Using PBEsol in Quantum ESPRESSO 7.5, we search for the biaxial strain in the (100) plane at which B2AsN (P-4m2) has a Poisson's ratio of 0.1782, to within 0.0010. Calculations are available only at -1, 0, +1 and +2 %.

The first run, at 0 %, gives 0.1701. The value is too low. One run cannot indicate the direction, so we add a second run at -1 %, which gives 0.1787. The target of 0.1782 is thus met within the tolerance, and the search stops here.